Among 10 crystals that contain nitrogen, the workflow searches for one with a Young's modulus of 126.9 GPa within 8.0 GPa. The Young's modulus is obtained from PET-OMat-S+D3(BJ) calculations in UPET 0.3.1, one candidate at a time.

The table below lists the volume per atom of each candidate, taken from earlier calculations.

| candidate | volume per atom (Å³) |
|---|---|
| ScAlGa2N4 (Pm) | 11.91 |
| Ge3Sn3N8 (P-6) | 14.21 |
| LaSc6InN8 (C2/m) | 12.36 |
| ScInN2 (Pmmn) | 11.96 |
| ScAlIn2N4 (P2/m) | 11.25 |
| ZrSnN2Cl2 (C2/m) | 17.46 |
| ZrTi3N4Cl4 (Cmm2) | 17.16 |
| Sc2Ga3InN6 (P3m1) | 10.64 |
| Ca6SbAsN2 (Fm-3m) | 21.52 |
| Sc4GaInN6 (C2/m) | 11.21 |

In earlier results for crystals that contain nitrogen, the Young's modulus mostly falls as the volume per atom rises, so that a larger volume per atom goes with a lower Young's modulus. The candidates are chosen accordingly. For the first candidate, ScAlIn2N4, the calculation gives 282.1 GPa. The result is above the target. The search therefore moves to a crystal with a larger volume per atom, ZrTi3N4Cl4 (17.16 Å³), which gives 84.3 GPa. Since the value is too low, a candidate with a smaller volume per atom is chosen next. This is Ge3Sn3N8, whose volume per atom is 14.21 Å³, and its result is 126.7 GPa. This value matches 126.9 GPa within the tolerance, so this crystal is the one that was looked for.